# Setting the volume per atom of TiO2 (I4_1/amd) by adjusting the biaxial strain in the (100) plane

We look for the biaxial strain in the (100) plane that brings the volume per atom of TiO2 (I4_1/amd) to 11.32 Å³, allowing a deviation of 0.03 Å³. Each run uses r2SCAN in the unnamed code. Keep in mind that the crystal can be computed at -3, -2, -1 and 0 % only.

We start at 0 %. The result is 11.40 Å³. It is known that stretching a crystal usually gives it more volume. Since the value so far is too high, this points the search toward −2 %, and that setting gives 11.13 Å³. A straight line through the last two runs reaches the target at about −0.6 %. The nearest available setting is −1 %, which gives 11.27 Å³. No setting meets the target. The target of 11.32 Å³ falls between the results for −1 % and 0 %, two neighbouring settings, yet both miss it by more than the tolerance. The nearest result comes from −1 %, at 11.27 Å³, and a straight line between the two gives roughly −0.6 %.